We want the mean nearest-neighbour distance of Al3InAs2P2 (Pmm2) to come to 2.430 Å, within 0.001 Å, by changing the strain along [100] under uniaxial stress. Calculations with MACE-MPA-0 in MACE 0.3.16 show when it does. Keep in mind that runs can be done at -1.6, -0.8, 0, +0.8 and +1.6 % and nowhere in between.

The first run, at 0 %, gives 2.437 Å. The current value is too high. Since stretching a crystal usually moves its atoms apart, we choose -0.8 %, and the result is 2.433 Å. A linear estimate from the last two runs points to about -1.40 %, so we run at -1.6 %, the closest setting, and get 2.430 Å. That is close enough to 2.430 Å, so we stop.